Suppose a band gap of 2.326 eV is required, within 0.050 eV. Which of 12 crystals that contain cadmium provides it? We calculate candidates one at a time, using GPAW with HSE06@PBE. These values were computed on structures relaxed beforehand with r2SCAN. The candidates, with their known mean atomic mass, are:

| candidate | structure | mean atomic mass (u) |
|---|---|---|
| Cd6SeS5 | Cm | 76 |
| SrCd2As2 | P-3m1 | 92 |
| Zn3CdTeSe3 | R3m | 84 |
| ZnCdRh4O8 | F-43m | 51 |
| ZnIn4CdS8 | F-43m | 64 |
| Zn3CdTeSeS2 | Cm | 72 |
| ZnCdTe2 | Pmn2_1 | 108 |
| CdSeO4 | Pmn2_1 | 43 |
| CdZnS2 | R3m | 60 |
| Zn2Cd2TeSe2S | P2 | 84 |
| Lu2CdS4 | spinel | 84 |
| ZnCd3Te2Se2 | Amm2 | 102 |

Earlier results for crystals that contain cadmium show that those with a higher mean atomic mass mostly have a smaller band gap. This guides the choice of the next candidate.

For ZnIn4CdS8, the first candidate, the result is 2.074 eV.

Too low, then. Next is CdZnS2, whose mean atomic mass of 60 u is lower, and it yields 2.306 eV.

Since this crystal meets the target, the search is complete after two runs.